## Choosing the share of N replaced by P for BN (zinc blende) to reach a set mean nearest-neighbour distance

The target is a mean nearest-neighbour distance of 1.722 Å for BN (zinc blende), to within 0.020 Å. Runs with SCAN in VASP at different values of the share of N replaced by P are used to locate it. The calculations are restricted to the following settings: 0, 25, 50, 75 and 100 %.

At 100 %, the starting point, the result is 1.959 Å. The starting setting was at one end of the range, and the value it produced is too high. This leaves only settings on one side to try. We therefore continue with 50 %, which yields 1.735 Å. Since this matches the target of 1.722 Å within the tolerance, no further runs are needed.